**Matching a target maximum zone-centre phonon frequency without LO shift within crystals that contain selenium**

Which of 13 crystals that contain selenium has a maximum zone-centre phonon frequency without LO shift of 325 cm⁻¹, within 20 cm⁻¹? The maximum zone-centre phonon frequency without LO shift is calculated with SevenNet-l3i5 in SevenNet, one candidate at a time. Earlier calculations give the following values of mean nearest-neighbour distance for the candidates.

```
candidate                   mean nearest-neighbour distance (Å)
Cd4TeSeS2 (P3m1)                                          2.623
LaFeSe3 (cubic perovskite)                                2.597
Pb7Se2S5 (C2/m)                                           3.011
Hg3PbTe2Se2 (Pm)                                          2.799
ZnGeSeC (I2_12_12_1)                                      2.132
ZnCd5Se5S (Pm)                                            2.598
GePb5Se2S4 (C2/m)                                         2.931
Zn2Sn2SeS3 (P3m1)                                         2.510
Zn2Cd2Te3Se (R3m)                                         2.689
LiBSe2 (P3m1)                                             2.151
Cu3Ag2Se4 (P-43m)                                         2.527
Cu2SeS (P3m1)                                             2.303
ThBiSe (P4/nmm)                                           3.039
```

For crystals that contain selenium, earlier results suggest that a larger mean nearest-neighbour distance usually comes with a lower maximum zone-centre phonon frequency without LO shift, so the choice follows that trend.

First, Cu3Ag2Se4 is calculated, with a maximum zone-centre phonon frequency without LO shift of 241 cm⁻¹.

The result is below the target. The next candidate should have a smaller mean nearest-neighbour distance, and Cu2SeS (mean nearest-neighbour distance 2.303 Å) gives 349 cm⁻¹.

Since the value exceeds the target, we turn to a crystal with a larger mean nearest-neighbour distance, Zn2Sn2SeS3 (2.510 Å). Its result is 274 cm⁻¹.

The search ends here without a result. According to the results so far and the rule that guided the search, the mean nearest-neighbour distance of the wanted crystal should lie in the interval from 2.303 Å to 2.510 Å. No untried candidate has a mean nearest-neighbour distance in that interval. The closest value, 349 cm⁻¹, belongs to Cu2SeS.